**Which biaxial strain in the (10-10) plane gives AlIn3O6 (R3) the wanted minimum direct gap?**

Here I looked for the biaxial strain in the (10-10) plane that gives AlIn3O6 (R3) a minimum direct gap of 2.055 eV, allowing a deviation of 0.010 eV. All runs used PBE in CP2K 2026.2. The structures were not relaxed with the same method. That step had been done with LDA beforehand. Keep in mind that we can only run the calculations at -2, -1, 0, +1 and +2 %, so the answer has to be one of those settings.

At −2 %, the starting point, the result is 2.141 eV. Starting at an extreme setting has a useful consequence here: the value was too high, so every remaining candidate lies on the same side. The next run used 0 % and returned 2.054 eV.

That is close enough to 2.055 eV, so no further runs were needed. To hit 2.055 eV exactly, interpolation between the runs suggests a setting near −0.02 %.